**Finding the share of Ir replaced by Ni that gives Ir (fcc) the wanted transverse speed of sound**

We want to find the share of Ir replaced by Ni at which Ir (fcc) has a transverse speed of sound of 2.448 km/s, within 0.020 km/s. The runs are done with SevenNet-l3i5 in SevenNet. Keep in mind that calculations are available only at 0, 25, 50, 75 and 100 %, so the answer has to be one of these settings.

We start at 25 % and obtain 2.394 km/s. Too low. To learn which direction helps, we make a second run at 75 % and obtain 2.701 km/s. We now know the target lies between 25 % and 75 %. Trying 50 % in that interval, we find 2.480 km/s. The search ends without a match. The neighbouring settings 25 % and 50 % give results on either side of 2.448 km/s, and both fall outside the tolerance. Of the two, 50 % comes closest, at 2.480 km/s. Interpolating linearly between them puts the target at about 41 %.